Biaxial strain in its plane required for a target electron affinity in WMoTe4 (single layer)

Calculations with HSE06 in the unnamed plane-wave code are used to find the biaxial strain in its plane at which WMoTe4 (single layer) has an electron affinity of 3.404 eV, within 0.020 eV. The geometries used here were obtained from an earlier relaxation with PBE. Runs are possible only at the following settings: -1.6, -0.8, 0, +0.8 and +1.6 %.

The first run, at 0 %, gives 3.570 eV.

The value exceeds the target. Since the direction is not known from a single run, a second run is made at −0.8 %, giving 3.461 eV.

The last step went the right way but not far enough, so −1.6 %, further on, is run next. It gives 3.414 eV.

With this, 3.404 eV is reached within the tolerance, and no further setting is tried.